The aim is a density of 5.00 g/cm³ for ScAl2GaN4 (P4mm), with a tolerance of 0.01 g/cm³. The required strain along [100] under uniaxial stress is located by a series of PBEsol calculations in CP2K. The settings considered here are restricted to -3, -2, -1 and 0 %.

At 0 %, a value of 4.90 g/cm³ is obtained. It is known that stretching a crystal usually lowers its density. With the current value too low, the calculation was therefore repeated at -1 %, which yielded 4.94 g/cm³.

Although the value moved toward the target, it did not reach it, and the search is continued at -3 %, which gives 5.00 g/cm³. With this value, the target of 5.00 g/cm³ is met within the tolerance, so the search was ended after three runs.